**Searching crystals of space group R3 for a wanted transverse speed of sound**

Here we ask which of 9 crystals of space group R3 comes within 0.070 km/s of a transverse speed of sound of 3.827 km/s. Calculations with PET-OMAD-S in UPET are run for one candidate after another. Earlier calculations provide the volume per atom of every candidate, as listed here.

```
candidate   volume per atom (Å³)
RuMo3Ge4                    14.8
CuAgAu4Sn6                  21.8
Nb3V3GaGe                   14.9
Co4Si3Ge                    10.9
Ag6SbPS6                    20.7
Sc2AlGaSe6                  22.3
Ge3Sn3N8                    13.1
Ta3MoS6                     17.0
Li2TaVSe6                   20.3
```

Among crystals of space group R3, a larger volume per atom usually goes with a lower transverse speed of sound, according to earlier results. This helps us decide which candidate to try next. The search opens with Li2TaVSe6, whose calculated transverse speed of sound is 1.655 km/s. We are too low, which points to a crystal with a smaller volume per atom. With 13.1 Å³, Ge3Sn3N8 fits, and it gives 2.887 km/s. Too low. The next candidate should have a smaller volume per atom, so we pick Co4Si3Ge, with 10.9 Å³, and get 3.808 km/s. That makes this crystal the one we wanted, and the search is done.